Protocol: finding a chosen Debye temperature within a set of crystals of three elements

The Debye temperature is to be calculated with PET-MAD-S 1.6 in UPET 0.3.1, one crystal at a time, until one of 11 crystals of three elements is found with a value of 209 K, within 20 K. For each candidate, the table lists the mean nearest-neighbour distance obtained in earlier calculations.

```json
[
  {"candidate": "GeSnPb2 (P3m1)", "mean nearest-neighbour distance (Å)": 2.7981},
  {"candidate": "Mg2TaN3 (C2/m)", "mean nearest-neighbour distance (Å)": 2.1314},
  {"candidate": "AgInTe2 (P4/mmm)", "mean nearest-neighbour distance (Å)": 2.9955},
  {"candidate": "Ge4TeS3 (Pm-3m)", "mean nearest-neighbour distance (Å)": 2.7971},
  {"candidate": "ZrHfRe4 (P6_3mc)", "mean nearest-neighbour distance (Å)": 2.7386},
  {"candidate": "Ga2PN (Pmc2_1)", "mean nearest-neighbour distance (Å)": 2.0740},
  {"candidate": "Sc5AlN6 (P31m)", "mean nearest-neighbour distance (Å)": 2.0495},
  {"candidate": "HfRhSi (P-62m)", "mean nearest-neighbour distance (Å)": 2.5634},
  {"candidate": "HfWO4 (P2_1)", "mean nearest-neighbour distance (Å)": 2.0338},
  {"candidate": "MgNbMo2 (P2/m)", "mean nearest-neighbour distance (Å)": 2.6856},
  {"candidate": "ZrWS2 (Pmm2)", "mean nearest-neighbour distance (Å)": 2.5158}
]
```

A guide for the search comes from earlier results for crystals of three elements. Within this group, a larger mean nearest-neighbour distance mostly goes with a lower Debye temperature.

The first candidate is ZrWS2, with a Debye temperature of 372 K. Since the value is too high, the next crystal should have a larger mean nearest-neighbour distance. The choice is GeSnPb2, at 2.7981 Å, and it yields 151 K. A straight line through the last two results puts the target at a mean nearest-neighbour distance of about 2.7240 Å. Of the remaining candidates, ZrHfRe4 comes nearest (2.7386 Å), and it gives 206 K. With this the search is complete. This crystal meets the target of 209 K within the tolerance.